Adjustment of pressure for a prescribed minimum direct gap of PF3 (P6_3)

For PF3 (P6_3), the pressure is to be found at which the minimum direct gap equals 6.748 eV to within 0.006 eV. The question is answered by calculations with MVS, using VASP. Prior to these calculations, all structures were relaxed with rev-vdW-DF2. No settings other than 0, 1, 2, 3 and 4 GPa were considered in the calculations.

The first run, at 3 GPa, gives 6.727 eV. This is too low, and the direction cannot be told from one run, so a second run is made at 2 GPa, giving 6.745 eV. This value lies within the tolerance, so the search was concluded after two runs.